Using SIESTA 5.4.2 with PBEsol, runs for Ga2CS (P3m1) at different values of biaxial strain in the (10-10) plane are made until the band gap comes within 0.007 eV of 1.057 eV. Of all possible settings, only 0, +1.2, +2.4 and +3.6 % can be used in a run.

The search starts at 0 %, which gives 1.146 eV. With the starting run at the edge of the range and its value too high, all remaining candidates lie on one side. Result for +2.4 %: 1.062 eV. Close enough to 1.057 eV. Done after two runs.